**Searching crystals of three elements for a given net spin moment per atom**

We are looking among 8 crystals of three elements for one with a net spin moment per atom of 0.162 μB, give or take 0.030 μB. Each candidate is calculated separately with RPBE in the unnamed plane-wave code.

We already have the volume per atom for all candidates from earlier calculations. Here they are.

| candidate | structure | volume per atom (Å³) |
|---|---|---|
| Ni2AgIr3 | P3m1 | 14.32 |
| VCo2Si | Heusler | 11.66 |
| TiAlCo2 | P4/mmm | 12.76 |
| FeCo2Si | Heusler | 11.41 |
| NiPt2Ru | P4/mmm | 14.59 |
| Ni2CuIr3 | P3m1 | 13.47 |
| CrCo2Si | Heusler | 11.43 |
| NiAg2Ru | P4/mmm | 15.60 |

For crystals of three elements, earlier results point to a pattern: when the volume per atom is larger, the net spin moment per atom is mostly smaller. We choose candidates with that in mind.

We start with VCo2Si: 0.747 μB.

Above the target, so a larger volume per atom is next: Ni2CuIr3 with 13.47 Å³. Result: 0.303 μB.

Drawing a line through the last two points, the target sits near a volume per atom of 14.04 Å³. Ni2AgIr3 comes closest with 14.32 Å³ and gives 0.307 μB.

Ni2AgIr3 broke the pattern and moved away from the target. Volume per atom is only a guide, and we continue the search. Since that is too high, we choose NiPt2Ru, with a larger volume per atom of 14.59 Å³, and obtain 0.175 μB.

That is close enough to 0.162 μB. This crystal is the answer, and the search took four runs.